### Target volume per atom for Si6GeC (Pm), varying the biaxial strain in the (001) plane

This search looks for the biaxial strain in the (001) plane that brings the volume per atom of Si6GeC (Pm) to 17.551 Å³, within 0.050 Å³, using PBE in CP2K. Calculations are available at -4.5, -3, -1.5 and 0 % and at no other settings.

The first run, at -4.5 %, gives 16.864 Å³.

Next run: -1.5 %, chosen because the value is too low and stretching a crystal usually gives it more volume. It gives 17.529 Å³. The search ends with this run, as the result lies within the tolerance.